The aim was to find the biaxial strain in the (001) plane at which the density of NdGaO3 (Pnma) reached 7.47 g/cm³, within 0.01 g/cm³. This was determined by calculations with PBEsol in VASP 6.6.1. Only the settings 0, +1, +2 and +3 % were open to calculation.

Starting at 0 %, the calculation returned 7.62 g/cm³.

It was known that stretching a crystal usually lowers its density. As the value was too high, +1 % was chosen next, and it gave 7.54 g/cm³.

A linear estimate from the last two runs gave about +1.9 %, and the calculation was therefore made at +2 %, the nearest setting, yielding 7.47 g/cm³.

The result lay within the tolerance around the target of 7.47 g/cm³, so no further run was made.